# Selection of a crystal by formation energy from crystals that contain gallium

The task was to identify which of 11 crystals that contain gallium has a formation energy of −1.06 eV/atom within 0.07 eV/atom. The formation energy was computed successively for individual candidates with PBEsol in Quantum ESPRESSO. Earlier calculations provide the mean nearest-neighbour distance for all candidates, as summarised below.

| candidate | mean nearest-neighbour distance (Å) |
|---|---|
| GaPO4 (C222_1) | 1.59 |
| Y2Ga3InN6 (P31m) | 2.01 |
| AlGaSbN (Pmm2) | 2.13 |
| AlGaIn2Sb4 (I-42m) | 2.70 |
| AlGa4SbAs4 (I-4m2) | 2.48 |
| Al2GaPN4 (I-42m) | 1.81 |
| ScGaB2N4 (P-42m) | 1.73 |
| GaTlAsP (R3m) | 2.44 |
| Al2Ga2AsP3 (Pm) | 2.37 |
| GaInO3 (R32) | 2.03 |
| VGaS2 (R-3m) | 2.40 |

For crystals that contain gallium, earlier results indicate that the formation energy is mostly higher where the mean nearest-neighbour distance is larger. The search made use of this relation.

The first candidate, Al2GaPN4, gives a formation energy of −0.63 eV/atom. To lower the result, we selected a crystal with a smaller mean nearest-neighbour distance: GaPO4, at 1.59 Å. Its calculation yields −2.19 eV/atom. Linear estimation from the two most recent results points to a mean nearest-neighbour distance of about 1.75 Å. Among the remaining crystals, ScGaB2N4, with 1.73 Å, is closest and gave −0.76 eV/atom. With the target set at −1.06 eV/atom, the search did not yield a matching crystal. The rule applied throughout, together with the results obtained, constrains the mean nearest-neighbour distance of the wanted crystal to lie between 1.59 Å and 1.73 Å. None of the candidates not yet examined falls in this window, and the best approximation remains ScGaB2N4, with −0.76 eV/atom.